### Finding the biaxial strain in the (100) plane that gives BiI (C2/m) a desired band gap

At which biaxial strain in the (100) plane does the band gap of BiI (C2/m) come to 0.85 eV, within 0.01 eV? We settle this by calculations with r2SCAN+D3(BJ) in VASP 6.6.1. Calculations are available only at the following settings: -0.5, 0, +0.5 and +1 %.

The search opens with a run at 0 %, which gives 0.97 eV.

This is too high, and from one run alone we cannot tell which way to go. A second run at +1 % gives 0.84 eV.

Since this agrees with 0.85 eV within the tolerance, the search is complete after two runs.

An interpolation between the runs places the exact value of 0.85 eV at roughly +0.923 %.